Target: an effective hole mass of 0.200 mₑ, within 0.007 mₑ, for one of 13 crystals of space group C2 that contain arsenic. Calculations are done one at a time with r2SCAN in the unnamed plane-wave code. Listed here: band gap for every candidate, taken from earlier calculations.

\begin{tabular}{lr}
\hline
candidate & band gap (eV) \\
\hline
Zn2Sn2AsP3 & 0.994 \\
MgCdSi2As2P2 & 1.648 \\
Cd2Ge2AsP3 & 0.946 \\
Mg2Ge2As3P & 1.460 \\
Cd2SiGeAs2P2 & 1.180 \\
Cd2Si2AsP3 & 1.532 \\
Al2Ga2InSb4As & 0.644 \\
Al2GaIn2Sb4As & 0.641 \\
Cd2Sn2AsP3 & 0.564 \\
Mg2Ge2AsP3 & 1.662 \\
Ga3In2As5 & 0.533 \\
MgZnSi2Sb2As2 & 0.767 \\
Zn2Sn2As3P & 0.533 \\
\hline
\end{tabular}

Earlier results for crystals of space group C2 that contain arsenic show that those with a larger band gap mostly have a larger effective hole mass. This guides the choice.

Starting with Cd2Si2AsP3, the effective hole mass comes out at 0.259 mₑ. To bring the value down, Cd2SiGeAs2P2 is chosen (band gap 1.180 eV, smaller). Result: 0.197 mₑ. It meets the target of 0.200 mₑ. This is the crystal sought.